Screening crystals that contain bismuth for a chosen value of density of states near the Fermi level

Which of the 10 crystals that contain bismuth has a density of states near the Fermi level of 0.660 states/eV per atom, within 0.020 states/eV per atom? We calculate the density of states near the Fermi level of one candidate after another with PBE+D3(BJ) in CP2K 2026.2.

Earlier calculations provide the mean nearest-neighbour distance for each of the candidates, which we collect in the table below.

| candidate | mean nearest-neighbour distance (Å) |
|---|---|
| Ba3Ca2Bi3 (P-4m2) | 3.49 |
| LaBi2 (Cmmm) | 3.34 |
| BiS3 (R3m) | 2.58 |
| Ba2Bi (I4/mmm) | 3.61 |
| Ga3In2Bi2As3 (R3m) | 2.62 |
| AgAu2Bi (F-43m) | 2.97 |
| GaInBiP (R3m) | 2.51 |
| Bi4SbBrO4 (C2/m) | 2.53 |
| InBBiAs (R3m) | 2.30 |
| HgBiO2 (P6_3/mmc) | 2.30 |

Among crystals that contain bismuth, a larger mean nearest-neighbour distance has mostly gone together with a higher density of states near the Fermi level in earlier results. This trend, which we apply only within crystals that contain bismuth, guides our choice.

The first candidate is InBBiAs, whose density of states near the Fermi level comes out at 0.060 states/eV per atom.

Since the result is below the target, we turn to a crystal with a larger mean nearest-neighbour distance, namely Ba3Ca2Bi3 (3.49 Å). It gives 0.628 states/eV per atom.

Taking the last two results as points on a straight line places the target at a mean nearest-neighbour distance near 3.56 Å. With 3.61 Å, Ba2Bi is the nearest remaining candidate. It gives 0.646 states/eV per atom.

This is the crystal we were looking for, so the search ends here after three runs.